The task was to set the biaxial strain in the (0001) plane so that InAlN2 (R-3m) had a volume per atom of 10.600 Å³, within 0.030 Å³. Calculations with PBEsol in VASP answered it. The answer had to come from runs at -1, 0, +1 and +2 %. Those were the only settings allowed.

A first run at 0 % came out at 10.425 Å³. Stretching a crystal usually gives it more volume. The value so far was too low, so this fixed the side to search. We ran +2 % and obtained 10.760 Å³. The linear estimate from the last two runs was about +1.0 %. The nearest setting we could use was +1 %. There the value was 10.592 Å³. The target was 10.600 Å³, and this result fell within the tolerance. The search ended.